The task is to find, among 15 crystals that contain osmium, a crystal with a density of 18.434 g/cm³, give or take 0.400 g/cm³. We compute the candidates one by one with PBE in VASP.

Each candidate's mean atomic mass is given here:

```
candidate    structure  mean atomic mass (u)
RuOsAs4           P2/m                  98.5
Li2IrOsO6          R-3                  49.2
FeNi2OsB4           Pm                  50.8
RuOs              Cmmm                 145.6
TaOsP2O8           I-4                  46.8
LuOs3B2         P6/mmm                 127.9
ZrOs2         P6_3/mmc                 157.2
NiOs3Sb3As5         Pm                 114.1
Na2OsS4          P-62m                  52.1
Ca2LiOsO6        Fm-3m                  37.3
Zr2CuOs         P4/mmm                 109.1
EuOs4Sb12         Im-3                 139.6
CaOsTeO2        P4/mmm                  78.0
GaOs3         P6_3/mmc                 160.1
Li2NbOsO6           R3                  39.3
```

Earlier results show a trend for crystals that contain osmium. A higher mean atomic mass usually comes with a higher density. We choose candidates with this in mind.

1. First candidate: Na2OsS4, with 4.195 g/cm³.
2. Since the result is too low, the next candidate has a higher mean atomic mass: GaOs3, at 160.1 u, giving 18.400 g/cm³.

GaOs3 gives 18.400 g/cm³, close enough to 18.434 g/cm³. Total: two runs.